## Among crystals that contain phosphorus, one with the right minimum direct gap

One by one, 14 crystals that contain phosphorus can be calculated with G0W0@LDA in ABINIT. The question is which of them has a minimum direct gap of 2.11 eV, within 0.10 eV. The structures themselves come from an earlier relaxation with PBEsol. For each candidate, the table below gives its mean atomic mass, which is known beforehand.

| candidate | mean atomic mass (u) |
|---|---|
| AlP (wurtzite) | 29.0 |
| KZrPBr2 (P-6m2) | 64.2 |
| Al3AsP2 (P3m1) | 36.3 |
| AlGa2AsP2 (P3m1) | 50.5 |
| Ga3AsP2 (P3m1) | 57.7 |
| AlP (zinc blende) | 29.0 |
| Al2AsP (P-4m2) | 40.0 |
| GaPO4 (I-4) | 27.4 |
| Al3Sb2P (P3m1) | 59.2 |
| Ga2AsP (P3m1) | 61.3 |
| BP (zinc blende) | 20.9 |
| Al2AsP (P3m1) | 40.0 |
| Ga2AsP (P-4m2) | 61.3 |
| GaAlP2 (P-4m2) | 39.7 |

The search is guided by earlier results for crystals that contain phosphorus, in which a higher mean atomic mass usually came with a smaller minimum direct gap.

For Ga2AsP (P3m1), the first candidate, the result is 1.27 eV. The value falls short, which calls for a lower mean atomic mass. Next comes Ga3AsP2, with 57.7 u, and it yields 1.69 eV. The last two results, taken along a straight line, suggest a mean atomic mass of about 54.1 u. Among the remaining candidates, AlGa2AsP2 with 50.5 u lies closest. Its result is 2.10 eV. After three runs, AlGa2AsP2 delivers 2.10 eV, which meets the target of 2.11 eV.